Screening of crystals that contain tin for a target band gap

Among 12 crystals that contain tin, a crystal with a band gap of 2.31 eV, within 0.10 eV, is sought. Candidates are calculated one after the other with r2SCAN in GPAW. Relaxation of the crystal structures was carried out earlier with PBE.

Each candidate is listed below with its mean atomic mass, which was known beforehand.

```
candidate                   mean atomic mass (u)
BaSnF6 (R-3)                                46.3
MgSnO2 (P2_1/m)                             43.8
ZnPtSn2 (P-3m1)                            124.5
Sc3SnC (Pm-3m)                              53.1
CaSnBi2O6 (R-3)                             67.3
SiGeSn2 (C2/m)                              84.5
Au6SnSb (Pmm2)                             177.8
CsSnBr3 (cubic perovskite)                  98.3
TiSn (WC type)                              83.3
SiSn (zinc blende)                          73.4
SiGe2SnO8 (Cmm2)                            35.0
SnSiO4 (Cmmm)                               35.1
```

For crystals that contain tin, it is known from earlier results that a higher mean atomic mass mostly goes with a smaller band gap. Candidates are chosen with this in mind.

A first calculation was made for SiSn, giving 0.70 eV. Since the result was too low, SnSiO4 was chosen next for its lower mean atomic mass of 35.1 u. A value of 2.58 eV was obtained. The linear estimate based on the last two results is a mean atomic mass of about 40.6 u. Since MgSnO2, with 43.8 u, comes nearest among the remaining candidates, it was chosen, and 2.29 eV was found. The result matches the target, 2.31 eV, and this crystal is accepted. The search is completed after three runs.